Calculations with EAM in LAMMPS 22 Jul 2025 are carried out on 16 crystals of space group I4/mmm, one at a time, to find one with a Debye temperature of 253.0 K, within 10.0 K. The mean nearest-neighbour distance of each candidate is known from earlier calculations and is listed below.

\begin{tabular}{lr}
\hline
candidate & mean nearest-neighbour distance (Å) \\
\hline
Ni2Pd & 2.525 \\
CoAg2 & 2.705 \\
Au3Pt5 & 2.864 \\
Co2NiPt & 2.548 \\
Fe2CoNi2 & 2.505 \\
Co2Ni5Pt & 2.511 \\
Fe3Pd4Pt & 2.661 \\
Pd5Pt3 & 2.743 \\
Cu2AgPt & 2.637 \\
TiMo2 & 2.749 \\
Au8Pt & 2.849 \\
Ta8Au & 2.836 \\
Al2Cu & 2.570 \\
TiAu8 & 2.891 \\
FeCo2Ni & 2.505 \\
Al2Ni5Pt & 2.589 \\
\hline
\end{tabular}

In earlier results for crystals of space group I4/mmm, those with a larger mean nearest-neighbour distance have mostly shown a lower Debye temperature. The search makes use of this relation when selecting candidates.

1. The first candidate is TiMo2, whose Debye temperature comes out as 449.3 K.
2. Being above the target, this result points to a crystal with a larger mean nearest-neighbour distance. TiAu8, whose mean nearest-neighbour distance is 2.891 Å, gives 160.7 K.
3. From the last two results, a linear estimate indicates a mean nearest-neighbour distance of approximately 2.846 Å. The next candidate is therefore Au8Pt (2.849 Å), with the result 157.6 K.
4. The calculation for Au8Pt moves the result away from the target. Since this contradicts the rule of thumb, the mean nearest-neighbour distance cannot be the only relevant factor. The search proceeds with the remaining candidates. Since the result falls short of the target, the next candidate should have a smaller mean nearest-neighbour distance. Ta8Au, at 2.836 Å, is selected and yields 243.2 K.

With this result the search is complete after four runs. The crystal matches 253.0 K within the tolerance.